## Finding the strain along [100] under uniaxial stress at which ZrTi2MoSi4 (Pm) reaches a given volume per atom

In this example, the strain along [100] under uniaxial stress is sought at which the volume per atom of ZrTi2MoSi4 (Pm) reaches 15.604 Å³, within 0.010 Å³. The question is answered by calculations with MACE-MPA-0 in MACE. Runs are restricted to a fixed set of settings, namely 0, +1.2, +2.4 and +3.6 %.

At 0 %, the first run gives 15.312 Å³. The result obtained so far is too low. This can be corrected by using the fact that stretching a crystal usually gives it more volume. On that basis +2.4 % is chosen, giving 15.506 Å³.

If a straight line is drawn through the last two results, the target is reached at about +3.6 %. The run is made at the nearest available setting, +3.6 %, and gives 15.604 Å³. This is within the tolerance, so the search is complete.